### Finding a crystal with a set density of states near the Fermi level among crystals of space group P4/mmm

Which of 16 crystals of space group P4/mmm had a density of states near the Fermi level of 1.7 states/eV per atom, within 0.1 states/eV per atom? We calculated one candidate after another with r2SCAN+SOC in the unnamed code. All structures had first been relaxed with r2SCAN.

For guidance, the mean atomic mass was already available for every candidate, as listed.

| candidate | mean atomic mass (u) |
|---|---|
| TaNb4Mo5 | 103 |
| IrRuSi2 | 87 |
| TaAl5Rh4 | 73 |
| Nb5Co4W | 88 |
| Ti5Ru4W | 83 |
| ZrTiN2 | 42 |
| Ta5RuW4 | 174 |
| Ti4AlRu5 | 72 |
| TiTa4Mo5 | 125 |
| Al3CuRu2 | 58 |
| Ta3WMo2 | 153 |
| ZrAg5 | 105 |
| Zr3AlIn2 | 88 |
| Pt5Rh | 180 |
| KLaNb2O6 | 46 |
| TiNb2Mo3 | 87 |

Among crystals of space group P4/mmm, earlier results had shown that the density of states near the Fermi level was mostly higher where the mean atomic mass was higher. We used this to pick candidates. First, Ta5RuW4 was calculated and gave 0.5 states/eV per atom. To bring the value up, we picked Pt5Rh, with a higher mean atomic mass of 180 u, and obtained 1.6 states/eV per atom. It met the target of 1.7 states/eV per atom, so no further crystals were examined.